Finding the biaxial strain in its plane that gives Ge2PBr (single layer) a chosen mean nearest-neighbour distance

My aim was to find the biaxial strain in its plane for which the mean nearest-neighbour distance of Ge2PBr (single layer) comes to 2.5039 Å with an accuracy of 0.0003 Å. I did this with PBE in GPAW 26.7.0. The settings available to me were -2.4, -1.2, 0, +1.2 and +2.4 %, and no others.

At 0 %, where I began, the value came out as 2.5046 Å.

Because stretching a crystal usually moves its atoms apart, and my value was too high, I tried −1.2 % next and obtained 2.5033 Å. Neither −1.2 % nor 0 % gives a result within the tolerance of the target, although the target of 2.5039 Å lies between their results and the two settings are neighbours. The best I could get was 2.5033 Å with −1.2 %. A straight line between the two results reaches the target at roughly −0.6 %.